For ZrTiSi2 (Pmm2), the pressure is sought that gives a lattice parameter b of 3.814 Å, with a tolerance of 0.003 Å. All runs use PBE in VASP 6.6.1. No setting other than 0, 5, 10 and 15 GPa can be used in the runs.

Run 1, at 0 GPa, gives 3.874 Å. The current result is too high. It is known that pressure usually shortens the lattice parameters, so the search moves to 5 GPa, where the value is 3.854 Å. Drawing a straight line through the two latest results puts the target near 15.0 GPa, so the next run is at 15 GPa. It gives 3.814 Å. With this result inside the tolerance, the search is concluded.